### Finding the share of Ga replaced by Al that gives Ga2AsN (P-4m2) the lattice parameter a we want

For Ga2AsN (P-4m2), we look for the share of Ga replaced by Al that brings the lattice parameter a to 3.5733 Å, within 0.0050 Å. Each run uses PET-OMat-S in UPET 0.3.1. The runs are limited to 0, 25, 50, 75 and 100 %, and nothing in between.

The first run, at 25 %, gives 3.6203 Å.
We're above the target, but with a single run we can't tell which direction helps. So we run at 0 % and get 3.6371 Å.
A straight line through the last two runs hits the target at about 95 %. The nearest setting we can use is 100 %, and it gives 3.5451 Å.
A straight line through our last two results says about 69 %. We pick 75 %, the setting nearest to it, and get 3.5741 Å.
We now hit 3.5733 Å within the tolerance, which finishes the search after four runs.

Below, the runs appear in the order we made them, each one as described above.

| share replaced (%) | a (Å) |
|---|---|
| 25 | 3.6203 |
| 0 | 3.6371 |
| 100 | 3.5451 |
| 75 | 3.5741 |